**Which of the crystals that contain aluminium has the wanted band gap?**

The goal is a band gap of 0.64 eV, within 0.10 eV. The candidates are 10 crystals that contain aluminium. We calculate them one after the other with HSEsol, using the unnamed code. The crystal structures were relaxed beforehand with another method, r2SCAN. The mean atomic mass of each candidate is already known. It is listed below.

| candidate | mean atomic mass (u) |
|---|---|
| InAlN2 (C2/m) | 42.5 |
| Al2In4PN5 (P3m1) | 51.2 |
| ScAl2GaN4 (P4/mmm) | 28.1 |
| AlIn2N3 (C2/m) | 49.8 |
| BaHfAl2O6 (P4/mmm) | 46.6 |
| Al2Ru (Fddd) | 51.7 |
| ScAlN2 (Cm) | 25.0 |
| YAlBN3 (P3m1) | 28.1 |
| TiAl2Co (P4/mmm) | 40.2 |
| TiAl2Pt (P4/mmm) | 74.2 |

This rule holds for crystals that contain aluminium in earlier results: if the mean atomic mass is higher, the band gap is mostly smaller. It guides the search. For InAlN2, the first candidate, the band gap is 2.60 eV. The result is too high. Next comes a crystal with a higher mean atomic mass. We take TiAl2Pt (74.2 u) and get 0.00 eV. The result is too low. Next comes a crystal with a lower mean atomic mass. We take Al2Ru (51.7 u) and get 0.58 eV. This matches the target of 0.64 eV. The search ends here.